## Al3GaO6 (R3): the share of Al replaced by Sc that gives a chosen mean nearest-neighbour distance

For Al3GaO6 (R3), the share of Al replaced by Sc is sought at which the mean nearest-neighbour distance equals 1.87 Å to within 0.01 Å. The runs use PBEsol in Quantum ESPRESSO. Calculations can be done at 0, 33.3, 66.7 and 100 % and at no other setting.

Starting at 100 %, the result is 2.01 Å. A value that is too high at the outermost setting leaves a single direction open. The search therefore continues with 66.7 % and obtains 1.94 Å. The last two runs, joined by a straight line, point to about 33 %. At 33.3 %, the nearest setting available, the result is 1.91 Å. The last step went the right way but not far enough, so the next run is at 0 %, further on. It gives 1.87 Å. This is within the tolerance, and the search ends.